We look for the biaxial strain in the (111) plane that brings the volume per atom of SiC (zinc blende) to 10.04 Å³, within 0.03 Å³, using EDIP calculations in LAMMPS. Only the settings -2, -1, 0, +1 and +2 % are available for runs.

The search starts at 0 %, which gives 10.38 Å³. -1 % is chosen next, because the value is too high and stretching a crystal usually gives it more volume. It gives 10.22 Å³. The last two runs give a linear estimate of about -2.1 %. At -2 %, the nearest available setting, the result is 10.06 Å³. The result is close enough to 10.04 Å³, and the search is complete after three runs.